Sequential HSE06 calculations in VASP are used to identify, among 14 crystals that contain indium, a crystal with an effective hole mass of 0.66 mₑ within 0.02 mₑ.

Earlier calculations give the minimum direct gap of each candidate:

| candidate | minimum direct gap (eV) |
|---|---|
| InAlSb2 (P3m1) | 1.08 |
| In6AsN5 (P31m) | 0.43 |
| GaIn6P7 (R3) | 1.56 |
| In2S3 (R-3c) | 1.71 |
| In4SeC2S (I-4) | 1.31 |
| InBN2 (R3m) | 2.05 |
| AlIn6Sb7 (R3) | 0.56 |
| Na2InH4BrO4 (P4/nmm) | 4.78 |
| Ga3InSb4 (P-43m) | 0.44 |
| Al3Ga2InP6 (P3m1) | 2.01 |
| In4GeP2Te (I-42m) | 0.58 |
| Al5InP6 (P3m1) | 2.49 |
| InCdAsTe (R3m) | 0.38 |
| GaIn6As7 (R3) | 0.50 |

Earlier results for crystals that contain indium show that a larger minimum direct gap mostly accompanies a larger effective hole mass. This trend guides the choice of candidates. Starting with Na2InH4BrO4, the effective hole mass is 1.73 mₑ. The next candidate, In2S3, has a smaller minimum direct gap of 1.71 eV, chosen because the last result was too high. Its result is 0.67 mₑ. This is the crystal that was sought, and the search ends.